### Finding the share of In replaced by Gd that gives InSb (zinc blende) the wanted lattice parameter a

For InSb (zinc blende), I'm looking for the share of In replaced by Gd that gives a lattice parameter a of 6.5565 Å ± 0.0060 Å, using PBEsol in the unnamed plane-wave code. The settings we could run are 0, 6.25, 12.5 and 25 %. Nothing in between was computed.

Starting at 25 % gives 6.6421 Å. The value from the first run is too high, and that run used the end setting of the range. So the only settings worth trying are on the opposite side. With 12.5 % the result is 6.5875 Å.

A linear estimate gives about 5.4 %. The closest available setting is 6.25 %, with 6.5550 Å. That meets the target of 6.5565 Å within the tolerance. The search is finished.